The task is to find, among 14 crystals that contain arsenic, one whose volume per atom is 42.6 Å³ to within 0.7 Å³. Each candidate is calculated separately with PET-OMat-S in UPET.

The mean atomic mass of every candidate is already known and is listed below.

```json
[
  {"candidate": "In5Sb2As2P (R3m)", "mean atomic mass (u)": 99.8},
  {"candidate": "B3Sb2As (I-4m2)", "mean atomic mass (u)": 58.5},
  {"candidate": "CsBa2AsBr2 (P-6m2)", "mean atomic mass (u)": 107.0},
  {"candidate": "Al2In2SbAs2P (Pmm2)", "mean atomic mass (u)": 73.3},
  {"candidate": "Al3Ga3As2P4 (Pmm2)", "mean atomic mass (u)": 47.0},
  {"candidate": "HfTiCuAs3 (Pmm2)", "mean atomic mass (u)": 85.8},
  {"candidate": "Mn3Ru3AsP2 (P-62m)", "mean atomic mass (u)": 67.2},
  {"candidate": "NaScBi2As2 (Pmm2)", "mean atomic mass (u)": 106.0},
  {"candidate": "MgCd5As4 (P-42m)", "mean atomic mass (u)": 88.6},
  {"candidate": "NbCrW2As2 (P4mm)", "mean atomic mass (u)": 110.4},
  {"candidate": "Mn3Ni3AsP2 (P-62m)", "mean atomic mass (u)": 53.1},
  {"candidate": "Ga4AsN3 (P-43m)", "mean atomic mass (u)": 49.5},
  {"candidate": "Ga3InSbAs3 (Pmm2)", "mean atomic mass (u)": 83.8},
  {"candidate": "Ca3Ag3SbAs2 (P-62m)", "mean atomic mass (u)": 79.5}
]
```

For crystals that contain arsenic, earlier results show that mean atomic mass and volume per atom mostly rise together: a higher mean atomic mass usually means a larger volume per atom. The choice follows from this.

First, Ga4AsN3 is calculated. The result is 14.4 Å³. Since the value is too low, we choose CsBa2AsBr2, whose mean atomic mass is higher, at 107.0 u. Its result is 42.6 Å³. Since this result lies within the tolerance, this crystal is the one sought.